We have 14 crystals of space group P4/mmm. We look for one with a bulk modulus of 178 GPa, within 10 GPa. Each candidate is calculated separately with PBEsol, using GPAW.

Earlier calculations give the mean nearest-neighbour distance of each candidate. They are listed below.

```
candidate   mean nearest-neighbour distance (Å)
Al2CuIr                                  2.5706
CuPbO2                                   2.1287
Zr3HfN4                                  2.2557
Ti2AlRu                                  2.6609
SbSe3                                    2.8128
La2ScAlO6                                2.0717
LiBi                                     3.1575
KAgCl2                                   2.8834
GaCuS2                                   2.4632
LiLaAg2                                  3.0795
Ba3GeSe4                                 3.0509
PtWMo2                                   2.7675
TaPbNO2                                  2.1801
Cs2LiInCl6                               2.6901
```

Among crystals of space group P4/mmm, a larger mean nearest-neighbour distance mostly goes with a lower bulk modulus. This is known from earlier results, and it guides our choice.

We start with TaPbNO2. The result is 214 GPa.

The value exceeds the target. Next is Zr3HfN4, with a larger mean nearest-neighbour distance, namely 2.2557 Å. The calculation gives 276 GPa.

For Zr3HfN4 the value moved the wrong way. The rule of thumb fails here. The mean nearest-neighbour distance alone does not decide the result. We continue. We are too high. A crystal with a larger mean nearest-neighbour distance should help. Ti2AlRu has 2.6609 Å and gives 162 GPa.

Fit a straight line to the last two results. The target then lies at a mean nearest-neighbour distance of roughly 2.6040 Å. So we take Al2CuIr, whose mean nearest-neighbour distance is 2.5706 Å. It gives 180 GPa.

This crystal is the one we were looking for.